### Bulk modulus among crystals of space group P-3m1

We seek, among 14 crystals of space group P-3m1, a crystal whose bulk modulus is 48 GPa to within 10 GPa. Each candidate is calculated in turn using PBEsol in the unnamed code.

For each candidate, the mean nearest-neighbour distance from earlier calculations is:

| candidate | mean nearest-neighbour distance (Å) |
|---|---|
| Sc5InN6 | 2.24 |
| Na2PdC2 | 1.95 |
| TiAlWC | 2.27 |
| VWN2 | 2.09 |
| Cd2SnS3 | 2.74 |
| Nb2VC3 | 2.16 |
| GaNi9Ge2 | 2.49 |
| ZrMoN2 | 2.21 |
| NiSn2 | 2.58 |
| Ta2MoC3 | 2.20 |
| Y3Mg2Sn | 3.16 |
| AlCo2Ge2 | 2.37 |
| CdPb2SeS2 | 2.86 |
| Cs5RbI6 | 3.78 |

In earlier results for crystals of space group P-3m1, crystals with a larger mean nearest-neighbour distance mostly have a lower bulk modulus. This rule, which applies to crystals of space group P-3m1, directs the search.

A first calculation, for GaNi9Ge2, yields a bulk modulus of 215 GPa.

The value exceeds the target, so the choice moves to a larger mean nearest-neighbour distance. Y3Mg2Sn (3.16 Å) gives 54 GPa.

The result meets the target of 48 GPa, so this is the crystal that was looked for.